### The minimum direct gap of crystals that contain gallium: a search for a set value

The task is to find a crystal with a minimum direct gap of 3.332 eV, within 0.100 eV. There are 14 crystals that contain gallium to choose from. We calculate them one by one with PBEsol+D3 in GPAW. The atomic positions and cells had been relaxed with PBEsol before these runs. The table gives the known mean atomic mass of each candidate.

```
candidate,structure,mean atomic mass (u)
AlGaInAs3,Imm2,72.7
Al2GaN3,Cm,27.6
Ga4As3P,Amm2,66.8
Al7GaSb4As4,Cm,65.3
Ga3AlN4,Pm,36.5
Ga2O3,R-3c,37.5
AlGaIn2O6,R3,42.2
Al5GaN6,P31m,24.1
GaAgSe2,I-42d,83.9
NaGaSe2,I-42d,62.7
AlGaIn2S6,R3,51.9
Ga5As3P2,Imm2,63.5
MgGa2Se2S2,C2,55.1
MgAlGaO4,Imma,26.4
```

The mean atomic mass helps us here. In earlier results for crystals that contain gallium, crystals with a higher mean atomic mass mostly had a smaller minimum direct gap. The search begins with Ga4As3P, which gives 0.761 eV. The result is too low. A crystal with a lower mean atomic mass should help. We choose Al2GaN3, at 27.6 u, and get 3.364 eV. This crystal meets the target of 3.332 eV. The search ends after two runs.